**Finding the biaxial strain in the (100) plane that gives Al2Ga3In3N8 (Cm) a set strain normal to the plane**

At which biaxial strain in the (100) plane does the strain normal to the plane of Al2Ga3In3N8 (Cm) come to 0.92 %? We accept results within 0.20 %. The calculations use PET-MAD-S 1.6 in UPET. Only the following settings are possible for the runs: -3, -1.5, +1.5 and +3 %.

The first run is at +3 %. It gives -1.77 %. It is known that a crystal that is stretched in a plane usually gets thinner across it. The current value is too low, so the next setting was +1.5 %. This run gave -0.88 %.

A straight line through the last two runs reaches the target at about -1.5 %. The nearest setting we can use is -1.5 %. It gives 0.84 %. So the target of 0.92 % is met within the tolerance. It took three runs.